## The effective hole mass of VGaO4 (Cmmm) as a function of pressure

The study seeks the pressure at which VGaO4 (Cmmm) has an effective hole mass of 1.82 mₑ, within 0.01 mₑ. We run PBE in VASP 6.6.1 to find it. Runs are available at 0, 5, 10 and 15 GPa and at no other setting.

We start at 0 GPa and obtain 1.93 mₑ.
The opening run at the edge of the range returns a value above the target. That leaves settings on one side only, and 5 GPa comes next, with a result of 1.83 mₑ.
That meets the target of 1.82 mₑ within the tolerance, and the search stops after two runs.